**Setting the density of TaCu3Te3Se (R3m): a search over biaxial strain in the (10-10) plane**

Search over biaxial strain in the (10-10) plane for TaCu3Te3Se (R3m). Goal: density 6.92 g/cm³ ± 0.02 g/cm³. Each run uses PBEsol in GPAW. Runs are available only at -2.4, -1.2, 0, +1.2 and +2.4 %.

The search begins at 0 %, with a result of 7.08 g/cm³. Current result: too high. Because stretching a crystal usually lowers its density, the search moves to +1.2 %. Result: 6.96 g/cm³. The step was in the right direction but too small. At +2.4 %, further along, the result is 6.85 g/cm³. Settings +1.2 % and +2.4 % are neighbours, and the target 6.92 g/cm³ falls between their results. Both lie outside the tolerance, so no setting is accepted. +1.2 % comes closest, with 6.96 g/cm³. By linear interpolation the target corresponds to roughly +1.6 %.